For 10 crystals of space group P3m1, the aim was to find one with a bulk modulus of 61.03 GPa, within 3.00 GPa. The bulk modulus was obtained one candidate at a time, with PBEsol in SIESTA 5.4.2. The mean nearest-neighbour distance of each candidate is known from earlier calculations and is listed below.

\begin{tabular}{lr}
\hline
candidate & mean nearest-neighbour distance (Å) \\
\hline
Zn2CdHgSe4 & 2.529 \\
MgCdHgTe3 & 2.812 \\
GaInP2 & 2.423 \\
Al3SbP2 & 2.426 \\
Ga2CS & 2.074 \\
GaBN2 & 1.661 \\
YGaN2 & 2.032 \\
GaInAs2 & 2.521 \\
Zn2SeS & 2.384 \\
GaInSb2 & 2.713 \\
\hline
\end{tabular}

Among crystals of space group P3m1, earlier results indicate that the bulk modulus is mostly lower where the mean nearest-neighbour distance is larger. This served as a guide in the search.

The first calculation was done for Al3SbP2 and gave a bulk modulus of 70.48 GPa. Too high a result was obtained, and the next candidate, GaInAs2, was picked for its larger mean nearest-neighbour distance of 2.521 Å. Its result is 59.70 GPa. This lies within the tolerance, and the search was stopped after two runs, with this crystal as the result.